**Search among crystals that contain arsenic for a target minimum direct gap**

The aim was to find which of 12 crystals that contain arsenic had a minimum direct gap of 0.54 eV, within 0.06 eV. The minimum direct gap was calculated with PBEsol+D3(BJ) in GPAW for one candidate at a time. Values of the volume per atom for each candidate were available from earlier calculations and are listed in the following table.

| candidate | structure | volume per atom (Å³) |
|---|---|---|
| AlGa2As2P | Imm2 | 21.58 |
| AlCdAsSe | R3m | 24.38 |
| In2AsP | R3m | 25.87 |
| GaAs | wurtzite | 22.37 |
| AlTlAsP | R3m | 24.10 |
| B3AsP2 | P3m1 | 11.98 |
| Al2GaAsP2 | P3m1 | 20.82 |
| AlGa3AsP3 | Cm | 20.65 |
| In2AsP | Pmn2_1 | 25.85 |
| Al2AsP | P-4m2 | 21.17 |
| Al4SbAsP2 | Amm2 | 22.49 |
| AlHgAsSe | R3m | 24.75 |

For crystals that contain arsenic, previous results indicated that the volume per atom and the minimum direct gap mostly moved in opposite directions, those with a larger volume per atom having a smaller minimum direct gap. This informed the selection. Starting with AlGa2As2P, the calculation gave 1.42 eV. As the value exceeded the target, the next candidate was In2AsP (R3m), whose volume per atom was larger at 25.87 Å³. The result was 0.18 eV. A straight line through the last two results put the target at a volume per atom of about 24.62 Å³. Of the candidates left, AlHgAsSe came nearest, at 24.75 Å³, and it gave 0.36 eV. A linear estimate based on the last two results gave a volume per atom of about 23.63 Å³. The candidate AlTlAsP, with 24.10 Å³, was closest and resulted in 0.33 eV. Against the expected tendency, AlTlAsP gave a value further from the target, so the volume per atom could not account for everything. Being too low, the result led to the choice of Al4SbAsP2, a crystal with a smaller volume per atom of 22.49 Å³, which yielded 0.52 eV. The value agreed with the target of 0.54 eV, so this crystal was taken as the one sought.